**Crystals that contain sodium: selection of a crystal with a given isotopically pure lattice thermal conductivity at 300 K**

This search concerns 11 crystals that contain sodium, of which one with an isotopically pure lattice thermal conductivity at 300 K within 1 W/(m K) of 5 W/(m K) is to be found. Each candidate is evaluated separately in Quantum ESPRESSO 7.5 with PBEsol. Values of Debye temperature from earlier calculations are given for all candidates in the following table.

| candidate | elastic Debye temperature (K) |
|---|---|
| NaF (rock salt) | 481.8 |
| NaZnAs (P4/nmm) | 278.1 |
| NaTlO2 (R-3m) | 320.0 |
| Na2O (antifluorite) | 494.3 |
| NaZnP (P4/nmm) | 355.3 |
| NaCl (rock salt) | 313.4 |
| NaRhO2 (R-3m) | 507.7 |
| NaNbSe2 (P6_3/mmc) | 333.4 |
| NaNbS2 (P6_3/mmc) | 446.5 |
| NaScO2 (R-3m) | 670.2 |
| NaBO2 (I-42d) | 871.6 |

In earlier results for crystals that contain sodium, the Debye temperature and the isotopically pure lattice thermal conductivity at 300 K mostly rise together: a higher Debye temperature goes with a higher isotopically pure lattice thermal conductivity at 300 K. This trend is used in selecting the next candidate.

NaNbSe2 was calculated first and yielded 9 W/(m K). To bring the value down, the search moved to a lower Debye temperature: NaCl, with 313.4 K, gave 5 W/(m K). With this result inside the tolerance, the search among the crystals was concluded after two runs.